The task: among 12 crystals of space group Pmm2 that contain phosphorus, find one with a lattice parameter a of 3.97 Å, within 0.05 Å. Each candidate takes a PBE calculation in the unnamed code, run one after another.

This table lists the known mean atomic mass of each candidate.

| candidate | mean atomic mass (u) |
|---|---|
| YGaIn2P4 | 64.0 |
| AlInAsP | 61.9 |
| Ni3Ru3P4 | 60.3 |
| Ga4SbAs2P | 72.7 |
| Al4SbAs2P | 51.3 |
| SrHgPBr | 99.8 |
| SrHgPI | 111.5 |
| Ga2In2AsP3 | 67.1 |
| AlGaAsP | 50.7 |
| Al2In2AsP3 | 56.4 |
| SrHgPCl | 88.7 |
| Co3Ni3P4 | 47.7 |

Earlier results for crystals of space group Pmm2 that contain phosphorus show that those with a higher mean atomic mass mostly have a larger lattice parameter a. We use this to guide the choice.

The first candidate is Ga4SbAs2P, with a lattice parameter a of 4.10 Å.

That is too high, so the next crystal should have a lower mean atomic mass: Ga2In2AsP3, with 67.1 u. It gives 4.09 Å.

To come down, we choose AlInAsP, whose mean atomic mass is lower, at 61.9 u. Its result is 4.11 Å.

The result for AlInAsP moved away from the target, against the rule of thumb, so mean atomic mass is not all that counts. We continue the search. To come down, we choose Al4SbAs2P, whose mean atomic mass is lower, at 51.3 u. Its result is 4.10 Å.

This lies above the target. A crystal with a lower mean atomic mass comes next, namely Co3Ni3P4 (47.7 u), and the result is 3.17 Å.

Since the value is too low, the next candidate has a higher mean atomic mass: AlGaAsP with 50.7 u, giving 3.97 Å.

This crystal meets the target within the tolerance, and the search ends after six runs.